We look among 13 crystals that contain aluminium for one with a longitudinal speed of sound of 7.57 km/s, within 0.20 km/s. The longitudinal speed of sound is calculated with BEEF-vdW in VASP 6.6.1, one candidate after another.

The mean atomic mass of each candidate is already known and is listed in the table below.

```
candidate            mean atomic mass (u)
TiAl (P4/mmm)                       37.42
Al4Cu2AsPSe4 (C222)                 54.73
AlFe (CsCl type)                    41.41
Al4Co2RhRu (I4/mmm)                 53.72
Zr2AlB6 (R-3m)                      30.48
Al4Co2AgRu (I4/mmm)                 54.34
Mg2AlAgSe4 (I-42m)                  62.42
NbAlPb2O6 (Fm-3m)                   63.03
AlGaIn2Sb4 (P-4m2)                 101.67
AlGaIr2 (P4/mmm)                   120.29
Al2CuAgTe4 (I-4)                    91.97
Sr2NbAlO6 (Fm-3m)                   39.11
AlAgTe2 (I-42d)                     97.51
```

The search is guided by a trend seen in earlier results for crystals that contain aluminium, namely that those with a higher mean atomic mass mostly have a lower longitudinal speed of sound. We begin with Mg2AlAgSe4, whose longitudinal speed of sound comes out at 4.19 km/s. We are below the target, so a crystal with a lower mean atomic mass comes next. For Zr2AlB6, with 30.48 u, the value is 9.52 km/s. The linear estimate from the last two results is a mean atomic mass of about 42.17 u. Among the remaining crystals, AlFe, with 41.41 u, is nearest, and its value is 7.27 km/s. From a straight line through the two latest results, the target should be near a mean atomic mass of 39.95 u. The nearest candidate left is Sr2NbAlO6, at 39.11 u, with a result of 7.52 km/s. This value lies within the tolerance of the target, so this crystal is the one we were looking for.